Which of 10 crystals that contain silicon has a band gap of 4.7 eV, to within 0.2 eV? To answer this, the band gap is calculated with MS2 in GPAW for one candidate at a time. Relaxation of the crystal structures was carried out in advance with PBE.

Each candidate is listed below with its mean atomic mass, which does not need to be calculated.

```
candidate,mean atomic mass (u)
Si3Ge3N8 (P-6),29.59
NbWSiC (P4/mmm),79.21
SiO2 (P3_121),20.03
Si5SnC6 (Cm),27.60
LaAu2Si2 (I4/mmm),117.80
RhSi (P2_1/c),65.50
CoNiIr2Si4 (Pm),76.80
Si3SnO8 (Immm),27.58
CoNi2RuSi8 (P4/mmm),41.84
Si3N4 (P6_3/m),20.04
```

Previous results for crystals that contain silicon indicate that the band gap is mostly smaller where the mean atomic mass is higher. This relation informs the selection.

The search begins with LaAu2Si2, whose band gap is calculated to be 0.0 eV.

The result lies below the target. A candidate with a lower mean atomic mass is therefore selected, namely CoNi2RuSi8, at 41.84 u, and its calculation yields 0.0 eV.

Since the value falls short of the target, the next candidate should have a lower mean atomic mass. The choice falls on Si3N4 (20.04 u), which gives 4.7 eV.

The result matches the target of 4.7 eV, so this crystal is the one sought.